Matching a prescribed minimum optical phonon frequency within a set of crystals with the antifluorite structure

Among 13 crystals with the antifluorite structure, we search for one with a minimum optical phonon frequency of 84.3 cm⁻¹ within 10.0 cm⁻¹. Candidates are computed one by one using PET-OMat-S in UPET. The table below lists the volume per atom of each candidate, known from earlier calculations.

| candidate | volume per atom (Å³) |
|---|---|
| Co2Si | 12.25 |
| Cu2Te | 19.37 |
| Li2O | 8.25 |
| In2Bi | 35.17 |
| Mg2Pb | 27.52 |
| Al2Ni | 15.24 |
| Mg2Sn | 26.26 |
| Mg2Si | 21.50 |
| Pt2Si | 15.70 |
| Mg2C | 13.58 |
| Cu2Ru | 15.63 |
| Mg2Ge | 21.96 |
| Ir2P | 14.56 |

The choice of candidates relies on a trend from earlier results for crystals with the antifluorite structure: a larger volume per atom mostly goes with a lower minimum optical phonon frequency. The first candidate, Cu2Ru, gives a minimum optical phonon frequency of 164.7 cm⁻¹. A larger volume per atom is needed, and Mg2Si (21.50 Å³) is calculated next, returning 256.9 cm⁻¹. For Mg2Si, the value departs from the target despite the guidance from volume per atom. Other factors evidently matter, and the search goes on. Since the value is too high, In2Bi is tried next, having a larger volume per atom of 35.17 Å³. It yields 81.5 cm⁻¹. This crystal is the one sought, and the search ends after three runs.